At which biaxial strain in the (11-20) plane does the strain normal to the plane of NbMo2CN2 (P-6m2) reach 0.62 %, within 0.06 %? We answered this with calculations using PBEsol in VASP 6.6.1. Calculations are available only at -1, -0.5, +0.5 and +1 %, so the answer is limited to these settings.

Starting at -0.5 %, we obtain 0.28 %. Given that a crystal that is stretched in a plane usually gets thinner across it, a value that is too low points toward -1 %, and the run there gave 0.58 %. That is close enough to the target, 0.62 %, and the search stops here after two runs.